Among 12 crystals of space group P3m1, which has a Fermi velocity of 7.7 ×10⁵ m/s? We accept a deviation of 0.2 ×10⁵ m/s. The Fermi velocity comes from PBE calculations in GPAW 26.7.0, one candidate at a time.

From earlier calculations, the candidates have these mean nearest-neighbour distances:

| candidate | mean nearest-neighbour distance (Å) |
|---|---|
| InCuAuPd | 2.660 |
| TiTaCo | 2.615 |
| TiCrC | 2.024 |
| Fe2CoNi | 2.502 |
| TaMoN2 | 1.971 |
| InCuPd | 2.668 |
| Al2CuAg | 2.668 |
| SiSn2C | 2.328 |
| ZnInNiSn | 2.588 |
| TiMoGe | 2.631 |
| TiNbB | 2.230 |
| MoSnPbC | 2.266 |

A guide for crystals of space group P3m1: when the mean nearest-neighbour distance is larger, the Fermi velocity is mostly higher. Earlier results show this.

First comes MoSnPbC, with a result of 4.5 ×10⁵ m/s. The value is too low. Next comes ZnInNiSn, whose mean nearest-neighbour distance is larger, at 2.588 Å. It gives 7.8 ×10⁵ m/s. The search succeeds with ZnInNiSn, at 7.8 ×10⁵ m/s, after two runs.